### Locating the biaxial strain in the (0001) plane that sets the density of Ti2Ta2VC5 (R-3m)

The question was at which biaxial strain in the (0001) plane the density of Ti2Ta2VC5 (R-3m) comes to 9.43 g/cm³, within 0.02 g/cm³. We answered it with PBEsol calculations in the unnamed code. Runs can be performed at -1.5, -0.75, 0, +0.75 and +1.5 %, and at no other setting.

The starting point was 0 %, which gave 9.35 g/cm³.

So far the result is too low. It is known that stretching a crystal usually lowers its density. The search therefore moves to −1.5 %. There the value is 9.54 g/cm³.

Drawing a straight line through the last two results gives about −0.63 % for the target. The closest setting available, −0.75 %, gave 9.44 g/cm³.

This lies within the tolerance of the target value. No further runs are needed.